## Finding the strain along [100] under uniaxial stress that gives SiGeN2O (Cc) a chosen minimum direct gap

The question is which strain along [100] under uniaxial stress brings the minimum direct gap of SiGeN2O (Cc) to 3.43 eV, within 0.02 eV. Calculations with PBE in CP2K 2026.2 answer it. The set of possible settings is limited to -2, -1, 0, +1 and +2 %.

Run one is at 0 %. It gives 3.63 eV. Too high. A probe at −2 % is needed to find the direction. It yields 3.79 eV. The linear estimate from the last two runs is about +2.5 %. The closest setting on offer is +2 %. The result is 3.43 eV. This meets the target of 3.43 eV within the tolerance. The search stops after three runs.